### Target minimum direct gap of AlGaAu6F12 (R-3m): search over pressure

Which pressure gives AlGaAu6F12 (R-3m) a minimum direct gap of 1.20 eV, within 0.02 eV? This is determined with HSE06@PBE in GPAW. Before these calculations, each structure was relaxed with PBEsol. Calculations can be run at 0, 5, 10 and 20 GPa only.

The search starts at 0 GPa, with a result of 1.06 eV.

The result of the first run, made at an end of the range, is too low. Only settings on one side are left, and 10 GPa comes next, giving 1.35 eV.

Taking the last two runs as a straight line, the target falls at about 4.8 GPa. The closest setting available, 5 GPa, yields 1.21 eV.

This is within the tolerance. The search is complete after three runs.